The question here is which of 10 crystals of space group R-3 has a density of 4.73 g/cm³, within 0.10 g/cm³. The density is calculated with PBE in VASP 6.6.1, for one candidate at a time.

The table below lists the mean atomic mass, already known, for each of the candidates.

| candidate | mean atomic mass (u) |
|---|---|
| Sr2ScRuO6 | 42 |
| SiSn3O8 | 43 |
| Ba2TaBiO6 | 76 |
| NaNbO3 | 33 |
| CsSbF6 | 46 |
| La2AlRuO6 | 50 |
| Sr2LaFeO6 | 47 |
| ScAlGa2O6 | 31 |
| MgSnB2O6 | 26 |
| MgGeO3 | 29 |

Among crystals of space group R-3, a higher mean atomic mass has mostly gone together with a higher density in earlier results. The search makes use of this tendency.

1. The search starts with SiSn3O8, and the result is 6.79 g/cm³.
2. Since the result exceeds the target, we turn to a lower mean atomic mass and take MgGeO3, with 29 u, which gives 4.78 g/cm³.

This is the crystal that was sought, and the search ends here.